Which of 10 films with (11-20) faces that contain antimony has an electron affinity of 4.58 eV, within 0.03 eV? To answer this, LDA calculations are run in CP2K on one candidate after another. The geometries were taken from an earlier relaxation with PBEsol.

For each candidate, the band gap is already known from earlier calculations. These values are listed below.

```
candidate,crystal structure,film,band gap (eV)
AlIn2Sb2P(11-20),P3m1,8.7 Å,0.9
AlIn4Sb2P3(11-20),R3m,6.4 Å,0.4
GaInSb2(11-20),P3m1,6.7 Å,0.5
Mg4AlSb(11-20),R-3m,4.7 Å,0.4
Ga2InSbAs2(11-20),P3m1,8.4 Å,0.8
In5SbAs4(11-20),R3m,6.6 Å,0.3
NaSbTe2(11-20),R-3m,8.7 Å,0.8
Al3In2Sb5(11-20),R3m,8.9 Å,0.7
AlGa2InSb4(11-20),P3m1,4.4 Å,1.3
Al4InSb5(11-20),R3m,4.4 Å,1.4
```

Among films with (11-20) faces that contain antimony, earlier results show that those with a larger band gap mostly have a smaller electron affinity. This trend guided the choice of candidates.

The search begins with In5SbAs4(11-20), for which the calculation gives 4.64 eV. The value exceeds the target, and the search therefore moves to a larger band gap. For AlIn4Sb2P3(11-20), with a band gap of 0.4 eV, the result is 4.83 eV. The result for AlIn4Sb2P3(11-20) moved away from the target, contrary to the rule of thumb, which shows that the band gap is not the only factor. The search nevertheless continues. With the result too high, Al3In2Sb5(11-20) is chosen next for its larger band gap of 0.7 eV. It gives 4.19 eV. A straight line through the last two results puts the target at a band gap of about 0.5 eV. Of the remaining candidates, GaInSb2(11-20) comes nearest, with 0.5 eV, and it gives 4.58 eV. This crystal therefore meets the target of 4.58 eV, and no further candidates need to be examined.